### Tuning the effective hole mass of Mo4TeSe7 (Cm) by strain along [001] under uniaxial stress

Calculations with GFN1-xTB in tblite are used to find at which strain along [001] under uniaxial stress the effective hole mass of Mo4TeSe7 (Cm) equals 2.36 mₑ, within 0.01 mₑ. Structural relaxation was done beforehand with r2SCAN+D3(BJ), a different method from that of the calculations themselves. Calculations are available only at -1, 0, +1 and +2 %.

The first run, at −1 %, gives 2.49 mₑ.

At the first setting, which lies at the edge of the range, the value was too high. The search continues on the only side left, with 0 %, and the result is 2.41 mₑ.

Drawing a straight line through the last two results puts the target near +0.6 %. The run is made at +1 %, the nearest available setting, and gives 2.36 mₑ.

That is close enough to the target of 2.36 mₑ, and the search stops here.